**Selecting, from films with (001) faces, a crystal of given electron affinity**

The aim is to identify which of 11 films with (001) faces has an electron affinity of 0.740 eV, to within 0.100 eV. The electron affinity is calculated with r2SCAN in GPAW 26.7.0, one candidate at a time. Earlier calculations provide the band gap for every candidate. These values are collected below.

| candidate | crystal structure | film | band gap (eV) |
|---|---|---|---|
| C(001) | Ia-3 | 4.5 Å, H-capped | 3.27 |
| LiBr(001) | rock salt | 8.3 Å | 5.67 |
| RbBSe3(001) | P2_1/c | 11.9 Å | 1.88 |
| BaTeO3(001) | P2_1/m | 6.8 Å | 4.10 |
| MgZnO2(001) | I4_1/amd | 10.6 Å | 1.98 |
| KHgS(001) | C2/m | 14.2 Å | 1.40 |
| MgO(001) | rock salt | 12.6 Å | 4.34 |
| TiO2(001) | Pnma | 9.0 Å | 3.01 |
| CdSb(001) | Pbca | 8.5 Å | 1.04 |
| KNaTe(001) | Pnma | 13.9 Å | 2.38 |
| HfMoN2O2(001) | C2/m | 13.0 Å | 1.43 |

For films with (001) faces, previous results suggest that the band gap and the electron affinity tend to move in opposite directions: those with a larger band gap mostly have a smaller electron affinity. This serves as a guide in the present search.

For KHgS(001), the first crystal considered, the electron affinity comes out as 1.776 eV.

To lower the result, a candidate with a larger band gap is selected, namely KNaTe(001) (2.38 eV). It yields 1.250 eV.

The straight line defined by the last two results reaches the target at a band gap of approximately 3.33 eV. The next calculation is therefore made for C(001), whose band gap of 3.27 eV is closest, and gives 0.768 eV.

This crystal is therefore the one that was sought, and the search ends after three runs.